Target: a minimum direct gap of 1.179 eV, within 0.100 eV, among 11 crystals that contain sulfur. Each candidate is calculated in turn using HSE06 in VASP 6.6.1. All structures were relaxed with PBE before these calculations. The mean atomic mass of each candidate is already known and is listed below.

| candidate | mean atomic mass (u) |
|---|---|
| HfTiS4 (P-4m2) | 59.10 |
| MgS (zinc blende) | 28.18 |
| CuSbS2 (Pnma) | 62.36 |
| MgSnPb4S6 (P2/m) | 97.01 |
| KLaTeS (R3m) | 84.42 |
| Mg2Zn2SeS3 (Pm) | 44.32 |
| Pb7Se5S2 (R-3m) | 136.38 |
| CdSO4 (Pmn2_1) | 34.74 |
| TiPt2SnS8 (C2/m) | 67.77 |
| Zn5Cd2Te6S (R3m) | 96.38 |
| Ge5Te3SeS (Cm) | 85.70 |

Earlier results suggest that, within crystals that contain sulfur, the minimum direct gap is mostly smaller where the mean atomic mass is higher. This informs the next choice.

Candidate one is Pb7Se5S2: 0.894 eV.

As the value is below the target, MgSnPb4S6 is chosen next for its lower mean atomic mass of 97.01 u. It yields 0.539 eV.

The result for MgSnPb4S6 moved away from the target, against the rule of thumb, so the mean atomic mass is not all that counts. The search continues. As the value is below the target, KLaTeS is chosen next for its lower mean atomic mass of 84.42 u. It yields 2.983 eV.

By a linear estimate, the target corresponds to a mean atomic mass of about 93.71 u. Of the remaining candidates, Zn5Cd2Te6S is closest at 96.38 u. Its result is 1.092 eV.

This crystal is the one sought, and the search ends.